I wanted to find the pressure at which ZrHfTi2O8 (Pmm2) had a density of 6.778 g/cm³, to within 0.010 g/cm³, and ran PBEsol calculations in Quantum ESPRESSO 7.5 to find it. I was limited to runs at 0, 2.5, 5 and 7.5 GPa, so no intermediate settings were tried.

At 0 GPa, the first result was 6.602 g/cm³. With the result too low, I used the fact that pressure raises the density to pick the side of the next step. 2.5 GPa gave 6.692 g/cm³.

A straight line through the last two runs reached the target at about 4.9 GPa. The nearest available setting was 5 GPa, which gave 6.777 g/cm³. The result was within the tolerance, which ended the search after three runs.